For ZnF2 (rutile), the pressure was sought at which the volume per atom equalled 10.87 Å³ to within 0.06 Å³. The volume per atom was calculated with PBEsol using GPAW. Runs were possible only at the following settings: 0, 4, 8 and 16 GPa.

At 4 GPa, the initial calculation yielded 11.23 Å³. The current value was too high, and because pressure lowers the volume per atom, the search turned to the side this implied. At 8 GPa the result was 10.91 Å³. As this was within the tolerance, the search stopped at that point.